Which of 12 films with (100) faces that contain sulfur has a surface energy of 0.50 J/m², within 0.03 J/m²? The surface energy is calculated with PBE in Quantum ESPRESSO for one candidate at a time. The following table reports the mean nearest-neighbour distance of each candidate from earlier calculations.

```
candidate        crystal structure    film  mean nearest-neighbour distance (Å)
Zn5TeSe2S2(100)              I-4m2   8.1 Å                               2.3939
SnPb4SeS4(100)                I4mm   6.4 Å                               2.6694
CoMo2S4(100)                  C2/m  11.3 Å                               2.2796
Zn2CdS3(100)                 I-4m2   7.9 Å                               2.3455
Pb5SeS4(100)                  C2/m  12.3 Å                               2.7964
Rb2S3(100)                  Cmc2_1   7.6 Å                               2.5661
Pb3SeS2(100)                  Imm2   4.3 Å                               2.7859
PdPtS2(100)                   P2/m  15.3 Å                               2.3116
Cd3Te2S(100)                 I-4m2   4.5 Å                               2.6442
CoSbS(100)                  Pmn2_1   9.1 Å                               2.2659
BaS2(100)                     Cmmm   4.3 Å                               2.4114
In2SeS(100)                 Pmn2_1   6.1 Å                               2.5076
```

For films with (100) faces that contain sulfur, earlier results indicate that the mean nearest-neighbour distance and the surface energy mostly move in opposite directions: a larger mean nearest-neighbour distance tends to accompany a smaller value of surface energy. The choice of candidates follows this.

1. The calculation for Rb2S3(100), taken first, yields 0.18 J/m².
2. The result lies below the target. The search therefore moves to In2SeS(100), whose mean nearest-neighbour distance is smaller at 2.5076 Å, and obtains 0.49 J/m².

This crystal fulfils the condition, which concludes the search.